This section searches 13 crystals that contain aluminium for a phonon-limited resistivity at 300 K of 34 μΩ cm ± 1 μΩ cm. Calculations use r2SCAN in the unnamed plane-wave code, one candidate at a time. Values of the Drude plasma energy, known from earlier calculations, are:

| candidate | structure | Drude plasma energy (eV) |
|---|---|---|
| AlGaNi2 | Heusler | 7.3 |
| AlGaRu2 | P4/mmm | 7.4 |
| TaAl3Ni2 | P4/mmm | 4.8 |
| AlRh | CsCl type | 5.0 |
| Ti2AlW | P4/mmm | 4.1 |
| SrAl2 | cubic Laves | 5.3 |
| LaAlSi | P-6m2 | 2.4 |
| Al3Ru2 | I4/mmm | 4.4 |
| Nb3AlCu2 | P4/mmm | 5.1 |
| Al2Au | antifluorite | 7.7 |
| TiAl2Ag | P-6m2 | 3.8 |
| TiAl2 | Cmcm | 3.7 |
| LiAl3 | Cu3Au type | 8.8 |

Earlier results for crystals that contain aluminium show that those with a higher Drude plasma energy mostly have a lower phonon-limited resistivity at 300 K. This guides the choice of candidates.

For Al2Au, the first candidate, the calculation gives 6 μΩ cm. Since the value is below the target, LaAlSi is chosen for its lower Drude plasma energy (2.4 eV). Result: 36 μΩ cm. The result exceeds the target. The next choice, TiAl2, has a higher Drude plasma energy of 3.7 eV and gives 34 μΩ cm. This crystal is the one that was looked for.